Which of 12 crystals that contain arsenic reaches a density of 9.7 g/cm³, within 0.1 g/cm³? We answer this with PBE in VASP, calculating one candidate at a time.

Below, we list the mean atomic mass that is already known for each candidate.

| candidate | structure | mean atomic mass (u) |
|---|---|---|
| CaZn2As2 | P-3m1 | 64 |
| GaIn3AsN3 | P3m1 | 66 |
| Al2Ga2Sb3As | C2 | 79 |
| AlAuAsI | R3m | 106 |
| Al4SbAs2N | R3m | 49 |
| Al2InAs3 | Imm2 | 66 |
| GaSb7As4P4 | Pmm2 | 84 |
| InAs | Immm | 95 |
| GaIn3AsP3 | Cm | 73 |
| Ga8AsP7 | F-43m | 53 |
| CoPtAsI | P3m1 | 114 |
| Al12SbAs9P2 | Pm | 49 |

The search draws on a trend from earlier results: crystals that contain arsenic with a higher mean atomic mass mostly have a higher density.

First, we calculate GaSb7As4P4 and obtain 5.7 g/cm³.

That is too low, so the next candidate has a higher mean atomic mass: CoPtAsI, at 114 u. It gives 9.7 g/cm³.

This crystal meets the target, and the search ends.